We search 13 elemental crystals for an elastic constant C12 of 122 GPa within 5 GPa, running RPBE in SIESTA on one candidate after another. For each candidate, the mean nearest-neighbour distance is known from earlier calculations and appears in the following table.

```
candidate	mean nearest-neighbour distance (Å)
In (fcc)	3.46
C (diamond)	1.56
Ta (bcc)	2.89
Si (diamond)	2.38
Sn (diamond)	2.92
Mg (fcc)	3.23
Mo (bcc)	2.75
Nb (bcc)	2.89
Ge (diamond)	2.55
Sc (bcc)	3.22
Li (bcc)	3.00
Cu (fcc)	2.60
Ca (fcc)	3.91
```

The choice draws on earlier results for elemental crystals: where the mean nearest-neighbour distance is larger, the elastic constant C12 is mostly lower. The first candidate is Sc, with an elastic constant C12 of 49 GPa. Too low. The next choice is Ge, with a smaller mean nearest-neighbour distance of 2.55 Å, and it returns 40 GPa. Contrary to the guiding rule, Ge lands further from the target. The mean nearest-neighbour distance does not decide the outcome alone, and we go on. To raise the value, we pick a crystal with a smaller mean nearest-neighbour distance, C at 1.56 Å. It gives 120 GPa. That value meets the target, which identifies this crystal and ends the search.